Which of 12 crystals that contain sulfur has an effective hole mass of 0.702 mₑ, within 0.020 mₑ? We answer this by calculating the effective hole mass with LDA in GPAW 26.7.0, one candidate after the other. All structures were first relaxed with r2SCAN+D3(BJ) and then used as they were. We start from the minimum direct gap of the candidates, taken from earlier calculations and collected in the table below.

```json
[
  {"candidate": "PtSnSe2S2 (P2/m)", "minimum direct gap (eV)": 0.995},
  {"candidate": "Mo2Se3S (P3m1)", "minimum direct gap (eV)": 1.114},
  {"candidate": "ZrSn3S8 (P2/m)", "minimum direct gap (eV)": 0.862},
  {"candidate": "ZrHfSn2S8 (Pm)", "minimum direct gap (eV)": 1.136},
  {"candidate": "WSeS (P-3m1)", "minimum direct gap (eV)": 1.646},
  {"candidate": "W2MoSe2S4 (Cm)", "minimum direct gap (eV)": 1.323},
  {"candidate": "GaIn3Se3S (Pm)", "minimum direct gap (eV)": 0.348},
  {"candidate": "Ga2SeS (C2/m)", "minimum direct gap (eV)": 0.989},
  {"candidate": "ZrHfSe3S (Cm)", "minimum direct gap (eV)": 0.379},
  {"candidate": "Ga4Se3S (Cm)", "minimum direct gap (eV)": 0.917},
  {"candidate": "HfSn2SeS5 (P3m1)", "minimum direct gap (eV)": 1.130},
  {"candidate": "In4SeS3 (P1)", "minimum direct gap (eV)": 1.363}
]
```

To choose the next candidate, the workflow relies on earlier results for crystals that contain sulfur: in these, a larger minimum direct gap mostly comes with a larger effective hole mass.

The search begins with W2MoSe2S4, whose effective hole mass is 0.775 mₑ. The target lies below this result, so the search continues with ZrHfSn2S8, which has a smaller minimum direct gap of 1.136 eV. It yields 0.695 mₑ. Since this matches 0.702 mₑ within the tolerance, the search ends with this crystal.